Target band gap in crystals that contain arsenic

The aim is to find which of 14 crystals that contain arsenic has a band gap of 0.86 eV, within 0.20 eV. The band gap is calculated for one candidate at a time with HSE06 in VASP. All structures had previously been relaxed with PBEsol.

Known values of mean atomic mass for all candidates are listed here.

| candidate | structure | mean atomic mass (u) |
|---|---|---|
| SnAsO3 | Fm-3m | 48 |
| Al3SbAs2 | P3m1 | 59 |
| ScAlAs2 | P3m1 | 55 |
| GaIn2As2P | Cm | 80 |
| Al5InAs3P3 | P1 | 47 |
| Al2GaAs3 | P3m1 | 58 |
| Li2AuAsS4 | P-42m | 52 |
| Li2MgPbAsPO8 | P3 | 34 |
| GaAlAs2 | Pmn2_1 | 62 |
| Al2InSbAs2 | Imm2 | 73 |
| ZnCd5BiAsP2 | Amm2 | 97 |
| KLi2AsO4 | I-42m | 24 |
| Zn3As2 | Pn-3m | 69 |
| Ga2In3As2P3 | Imm2 | 73 |

The candidates are crystals that contain arsenic. For such crystals that contain arsenic, earlier results link a higher mean atomic mass with a smaller band gap in most cases. The choice relies on this link.

1. Li2MgPbAsPO8 is calculated first and gives 5.98 eV.
2. Since the value is above the target, a crystal with a higher mean atomic mass is chosen next. This is ZnCd5BiAsP2 (97 u), which gives 0.00 eV.
3. On a linear estimate, the target corresponds to a mean atomic mass of about 88 u. Among the candidates not yet tried, GaIn2As2P is closest with 80 u. Its result is 1.00 eV.

This crystal is the one that was looked for, and the search ends here.